What share of B replaced by Al gives BN (zinc blende) the lattice parameter a we are after

The question was at which share of B replaced by Al the lattice parameter a of BN (zinc blende) reaches 3.626 Å, to within 0.040 Å. I've tried to answer it with PET-MAD-S 1.6 calculations in UPET 0.3.1. Bear in mind that the only settings available for runs are 0, 25, 75 and 100 %.

At 75 %, the starting point, the result was 4.188 Å.

That is above the target. To see which way the value moves, a second run was needed, and at 0 % it gave 3.605 Å.

So 0 % does the job, giving 3.605 Å against the target of 3.626 Å, and it took two runs.

Exactly 3.626 Å would, by interpolation between the runs, correspond to about 2.7 %.